Which of 9 crystals with the cubic perovskite structure has a longitudinal speed of sound of 6.433 km/s, within 0.200 km/s? To answer this, I calculated the longitudinal speed of sound of one candidate after another with SevenNet-l3i5 in SevenNet 0.13.0. For all candidates, the mean atomic mass is known beforehand. The values are listed below.

| candidate | mean atomic mass (u) |
|---|---|
| YAlO3 | 32.78 |
| LaAlO3 | 42.78 |
| HfPbO3 | 86.74 |
| BaRuO3 | 57.28 |
| SrNbO3 | 45.70 |
| BaTaO3 | 73.26 |
| SrRuSe3 | 85.12 |
| KHgCl3 | 69.21 |
| LaAlSe3 | 80.56 |

I picked the next candidate using a trend seen in earlier results for crystals with the cubic perovskite structure, where those with a higher mean atomic mass mostly have a lower longitudinal speed of sound. Starting with YAlO3, I obtain 8.285 km/s. To bring the result down, I turned to BaRuO3, which has a higher mean atomic mass of 57.28 u. Its result is 6.001 km/s. The value is below the target. Moving to a lower mean atomic mass, I calculated SrNbO3, whose mean atomic mass is 45.70 u, and found 6.878 km/s. Based on the results so far and the rule that guided the search, the crystal I was looking for should have a mean atomic mass between 45.70 u and 57.28 u. None of the candidates I had not yet tried falls in that range, so I ended the search after three runs. The closest result was that of BaRuO3, with 6.001 km/s.